The aim here is to find the biaxial strain in the (0001) plane at which the mean nearest-neighbour distance of BiSbSe3 (R3m) reaches 2.8356 Å, within 0.0005 Å. Calculations with PET-OMAD-S+D3(BJ) in UPET provide the answer. Runs are available at -0.5, 0, +0.5 and +1 % and at no other settings.

The search begins at 0 %, where the result is 2.8321 Å. It is known that stretching a crystal usually moves its atoms apart. Since the value found so far is too low, the search shifts accordingly to +1 %, where the result is 2.8384 Å. On a linear estimate, the target lies at about +0.56 %. The nearest setting that can be used is +0.5 %, and it gives 2.8354 Å. That is within the tolerance, so the search ends there, after three runs.